The task is to locate the pressure for which the volume per atom of W3MoO12 (Cm) equals 13.88 Å³, with a tolerance of 0.04 Å³. All runs use CHGNet 0.3.0 in the chgnet package. Because the runs were restricted to 0, 2.5, 5, 7.5 and 10 GPa, intermediate settings are not considered here.

For the first run, at 2.5 GPa, the value obtained is 14.26 Å³. As the result is too high and pressure lowers the volume per atom, the search moves to 5 GPa. That run gives 14.07 Å³.

According to a linear estimate from the last two runs, the target lies at about 7.5 GPa. A run at the nearest available setting, 7.5 GPa, gives 13.89 Å³. In total three runs were needed, as this result falls within the tolerance.